# Selecting among crystals that contain palladium by mean nearest-neighbour distance

The search asks which of 15 crystals that contain palladium has a mean nearest-neighbour distance of 2.237 Å, within 0.020 Å. The mean nearest-neighbour distance is calculated with PET-OMat-S in UPET 0.3.1, one candidate at a time. The known mean atomic masses of the candidates are given in the table that follows.

| candidate | structure | mean atomic mass (u) |
|---|---|---|
| TaPd3 | Cu3Au type | 125.05 |
| Pd2RuMo3Si3 | P3m1 | 76.22 |
| Al4AuPd | Cccm | 68.55 |
| Fe2Ni3Pd2Ir | Pmm2 | 86.60 |
| Pd7Se2 | P2_1/c | 100.32 |
| Ce4Cu2AuPd | Pmmm | 123.87 |
| Pd4Se3S5 | R3 | 68.57 |
| CoNi2PdGe4 | Pm | 71.66 |
| Fe2PdPtB2 | Fmm2 | 72.47 |
| Ni2PdRuGe4 | Pm | 76.92 |
| NiPdPt2Ge4 | Pm | 105.72 |
| InAu3Pd | P3m1 | 162.43 |
| Be5Pd | F-43m | 25.25 |
| Fe2NiPd5 | I4/mmm | 87.81 |
| LaPd2Ge2 | I4/mmm | 99.40 |

Among crystals that contain palladium, earlier results indicate that a higher mean atomic mass mostly goes with a larger mean nearest-neighbour distance, so the search was steered by the mean atomic mass of each candidate. A first calculation, for Al4AuPd, returns 2.658 Å. To bring the value down, the search turns to Be5Pd, which has a lower mean atomic mass of 25.25 u. Its result is 2.235 Å. That result matches the target of 2.237 Å, so this crystal is the one that was sought.